The target is a mean nearest-neighbour distance of 2.10 Å, within 0.03 Å, and the candidates are 11 crystals that contain tin. Calculations with PBEsol in VASP are run for one of them at a time.

The following table shows the mean atomic mass, which is known for every candidate.

```
candidate     structure  mean atomic mass (u)
Sn2CN4             Aea2                  43.6
SrSnCO             P3m1                  58.6
NiAu2Sn         Heusler                 142.8
Cd2Sn3O8           C2/m                  54.5
Zr2SnPb3O9         P4mm                  71.1
MnFeSn         P6_3/mmc                  76.5
Mg2Sn3O5           Imm2                  48.5
Au2HgSnTe2S2       Fmm2                 129.1
Hf3SnS8              P2                  75.9
Ge3SnTe2Se2          Cm                  93.7
AlAu2Sn           P-6m2                 134.9
```

In earlier results for crystals that contain tin, the mean atomic mass and the mean nearest-neighbour distance mostly rise together: a higher mean atomic mass tends to come with a larger mean nearest-neighbour distance. This informs which candidate we take. We start with Au2HgSnTe2S2, which gives 2.55 Å. That is too high, so we turn to a crystal with a lower mean atomic mass: MnFeSn, whose mean atomic mass is 76.5 u. It gives 2.54 Å. Too high. The next candidate, Sn2CN4, has a lower mean atomic mass of 43.6 u and gives 1.68 Å. If we draw a straight line through the last two results, the target falls at a mean atomic mass of roughly 59.7 u. The closest candidate left is SrSnCO, at 58.6 u, which yields 2.19 Å. The straight line through the two most recent results meets the target at a mean atomic mass near 56.0 u. So Cd2Sn3O8 is next, at 54.5 u, and it gives 2.09 Å. That matches the target of 2.10 Å, so this crystal is the one sought.